# Finding the biaxial strain in the (0001) plane at which HfNb2CN2 (P3m1) reaches the wanted density

Using LDA in Quantum ESPRESSO, we search for the biaxial strain in the (0001) plane at which the density of HfNb2CN2 (P3m1) equals 10.438 g/cm³ within 0.030 g/cm³. Runs are possible only at -1.5, 0, +1.5 and +3 %.

Starting at 0 % gives 10.358 g/cm³.

So far the result is too low, and stretching a crystal usually lowers its density. The search therefore moves to -1.5 %, giving 10.498 g/cm³.

Neither -1.5 % nor 0 %, adjacent among the available settings, comes within tolerance of the target, although 10.438 g/cm³ lies between their results. The nearer one is -1.5 % (10.498 g/cm³). Interpolating linearly, the target would be reached at about -0.9 %.